**Screening crystals of space group Amm2 that contain oxygen by effective electron mass**

We look for an effective electron mass of 0.428 mₑ, within 0.020 mₑ, among 13 crystals of space group Amm2 that contain oxygen. The candidates are calculated one after the other with LDA, run in SIESTA. Before these calculations, each structure had been relaxed with PBEsol. For every candidate, the band gap is already known from earlier calculations. Here they are.

```json
[
  {"candidate": "ZrGePb2O6", "band gap (eV)": 2.30},
  {"candidate": "SrTiO3", "band gap (eV)": 1.81},
  {"candidate": "Hf3GeO8", "band gap (eV)": 2.34},
  {"candidate": "Hf3SiO8", "band gap (eV)": 3.42},
  {"candidate": "Ba2ZrGeO6", "band gap (eV)": 1.92},
  {"candidate": "Sr2ZrHfO6", "band gap (eV)": 3.43},
  {"candidate": "CaCdS2O8", "band gap (eV)": 3.33},
  {"candidate": "Sr2ZrSnO6", "band gap (eV)": 2.39},
  {"candidate": "ZrHf3O8", "band gap (eV)": 4.25},
  {"candidate": "Sr2ZrGeO6", "band gap (eV)": 2.15},
  {"candidate": "Hf3SnO8", "band gap (eV)": 2.82},
  {"candidate": "K2TaNbO6", "band gap (eV)": 1.83},
  {"candidate": "TaPb2PO6", "band gap (eV)": 0.51}
]
```

In earlier results for crystals of space group Amm2 that contain oxygen, crystals with a larger band gap mostly show a larger effective electron mass. The choice of candidate follows this trend.

We start the search with CaCdS2O8 and obtain 0.525 mₑ. The value is above the target. We therefore choose Hf3SnO8, which has a smaller band gap of 2.82 eV, and obtain 0.529 mₑ. This is a setback. Hf3SnO8 lands further from the target, contrary to the rule of thumb, which shows that the band gap is not the only factor. We keep searching. We are above the target, so the next crystal should have a smaller band gap. ZrGePb2O6 fits, with 2.30 eV, and gives 0.698 mₑ. The result for ZrGePb2O6 moved away from the target, against the rule of thumb. So the band gap is not all that matters. The search goes on. We are above the target, so the next crystal should have a smaller band gap. TaPb2PO6 fits, with 0.51 eV, and gives 0.420 mₑ. That is close enough to 0.428 mₑ, and the search ends with this crystal.